# Matching a wanted mean nearest-neighbour distance among crystals of space group P-3m1

Among 14 crystals of space group P-3m1, we seek one whose mean nearest-neighbour distance is 2.6662 Å, within 0.0300 Å. Calculations with MACE-MPA-0+D3(BJ) in MACE check the candidates one at a time.

The table below gives the mean atomic mass of each candidate, which is known in advance.

```
candidate     mean atomic mass (u)
Ba2SrZrTi2O9                    46
ZrSn4S10                        59
Lu2O3                           80
TiSn4S10                        56
LuYAl2O6                        41
Sr3MgNb2O9                      41
ZrHfS4                          66
HfSn4S10                        65
Hf2Se3S                        104
Mo2TeS3                         69
Sn2Se3S                         84
GaInCu2O4                       47
Mg3Bi2                          98
Sc2InN3                         41
```

For crystals of space group P-3m1, earlier results point one way. When the mean atomic mass is higher, the mean nearest-neighbour distance is mostly larger too. That helps decide which candidate to try.

The search begins with GaInCu2O4. The calculation gives 1.9151 Å.

That is too low. So the next crystal should have a higher mean atomic mass. We pick Mg3Bi2, with 98 u. It gives 2.9560 Å.

A linear estimate points to a mean atomic mass near 84 u. The nearest remaining candidate is Sn2Se3S, with 84 u. Its result is 2.6750 Å.

The result is within the tolerance of the target value. This crystal is the answer.